At which biaxial strain in the (0001) plane does the in-plane stress of LuYSe2F2 (R-3m) reach -1.86 GPa, within 0.30 GPa? Calculations with PBE in the unnamed plane-wave code can answer this. Runs were possible at a fixed set of settings only. These were -1.6, -0.8, +0.8 and +1.6 %.

At +1.6 %, the calculation gives 2.23 GPa.

It is known that more stretching needs more tensile stress. With the value too high, the search turns to -0.8 %. The result there is -1.24 GPa.

A straight line through the last two runs hits the target at about -1.23 %. The nearest available setting is -1.6 %. It gives -2.55 GPa.

The best the search can offer is -0.8 %, with -1.24 GPa. It is not within the tolerance. The target of -1.86 GPa lies between the results for the neighbouring settings -1.6 % and -0.8 %. On a straight line between those results, it would be reached at about -1.18 %.